Among 9 crystals of four elements, I look for one with a mean nearest-neighbour distance of 2.839 Å, within 0.030 Å, calculating one candidate at a time with PBEsol in GPAW.

The mean atomic mass is known for all candidates, as listed below.

\begin{tabular}{lrr}
\hline
candidate & structure & mean atomic mass (u) \\
\hline
CsRbHfF6 & P3m1 & 56.76 \\
Sn4TeSe2S & Pmmm & 99.06 \\
Cs2NaAlF6 & Fm-3m & 42.98 \\
Li8Al3GaRh4 & P-43m & 38.61 \\
TaNbAs2O8 & Pm & 45.97 \\
MgCd2Te2S & I-4m2 & 89.40 \\
Ta8NiC4S8 & R-3m & 86.23 \\
Ge6Te2Se3S & Pm & 80.00 \\
Zr2Ru3MoSi3 & Amm2 & 73.98 \\
\hline
\end{tabular}

Among crystals of four elements, a higher mean atomic mass mostly goes with a larger mean nearest-neighbour distance, according to earlier results. That guides which candidate I try.

I start with Ta8NiC4S8, which gives 2.282 Å.

Too low, so I move to a higher mean atomic mass. Sn4TeSe2S has 99.06 u and comes out at 2.931 Å.

The linear estimate from the last two results points to a mean atomic mass of about 97.24 u. MgCd2Te2S is nearest among those left, with 89.40 u, and comes out at 2.666 Å.

The search stops here. Going by the results and the rule that guides the search, the crystal we want has a mean atomic mass from 89.40 u to 99.06 u. No remaining candidate falls there, and the nearest value I find is 2.931 Å, for Sn4TeSe2S.